**In5Ni6Cu (Pmm2): setting the density by way of the share of In replaced by Au**

Using PBEsol in VASP, we look for the share of In replaced by Au that brings the density of In5Ni6Cu (Pmm2) to 12.0 g/cm³, within 0.2 g/cm³. Keep in mind, though, that runs are possible at 0, 40, 60, 80 and 100 % and nowhere in between.

The first run is at 40 %, and it comes out at 10.2 g/cm³.

That's below the target. Since one run can't tell us the direction, we add a run at 80 %, which gives 12.0 g/cm³. So 80 % is the setting we were after, with 12.0 g/cm³ against a target of 12.0 g/cm³. That took two runs.